PET-OMat-S calculations in UPET, one candidate at a time, seek a density of 7.5 g/cm³ (within 0.2 g/cm³) among 13 crystals that contain silicon.

Each candidate's mean atomic mass is known beforehand and listed below.

| candidate | structure | mean atomic mass (u) |
|---|---|---|
| YAl2SiGe | P-3m1 | 48.72 |
| ZrVCo4Si4 | C2/m | 49.02 |
| HfCoNi2Si4 | Pm | 58.39 |
| Zr2SiPb | Pmn2_1 | 104.43 |
| NiPdSi | P6_3/mmc | 64.40 |
| Mn2SiSn | P-6m2 | 64.17 |
| ZrTiNiSi3 | Amm2 | 47.01 |
| TaWSi3Ge | Amm2 | 86.95 |
| La2AuPt3Si4 | Amm2 | 117.24 |
| SiC11 | Cm | 13.35 |
| NiPd3Pt4Si8 | Pm | 86.43 |
| HfVSi | half-Heusler | 85.84 |
| Si2GeSn | P31m | 61.88 |

Earlier results for crystals that contain silicon show that a higher mean atomic mass mostly goes with a higher density. This guides the choice among the candidates.

1. First candidate: NiPd3Pt4Si8, giving 9.7 g/cm³.
2. To bring the value down, HfCoNi2Si4 with a lower mean atomic mass (58.39 u) is calculated next: 7.3 g/cm³.

The value falls inside the tolerance, so the search stops with this crystal.